Out of 10 crystals of space group Pc, we want the one with a shear modulus of 47 GPa, within 2 GPa. Candidates are calculated in turn with PET-OMat-S, using UPET 0.3.1.

The table shows the mean nearest-neighbour distance of every candidate, taken from earlier calculations.

| candidate | mean nearest-neighbour distance (Å) |
|---|---|
| Al3Ga3Sb4As2 | 2.586 |
| Zn2GeSnN4 | 1.969 |
| Ga4SbAs2P | 2.462 |
| TaNbAsN | 2.179 |
| AlGaInAs3 | 2.509 |
| HfVS4 | 2.418 |
| CoNiRhRu | 2.517 |
| HfTiS4 | 2.450 |
| HfNbO4 | 2.092 |
| Zn2Cd2Hg2Se3S3 | 2.510 |

Among crystals of space group Pc, a larger mean nearest-neighbour distance has mostly gone with a lower shear modulus in earlier results. That guides which candidate we try. Starting with HfTiS4, we get 41 GPa. Too low, which points to a smaller mean nearest-neighbour distance. HfVS4, at 2.418 Å, gives 38 GPa. HfVS4 broke the pattern and moved away from the target. Mean nearest-neighbour distance is only a guide, and we continue the search. Since that is too low, we choose TaNbAsN, with a smaller mean nearest-neighbour distance of 2.179 Å, and obtain 46 GPa. That matches the target 47 GPa within the tolerance, so this is the crystal we wanted.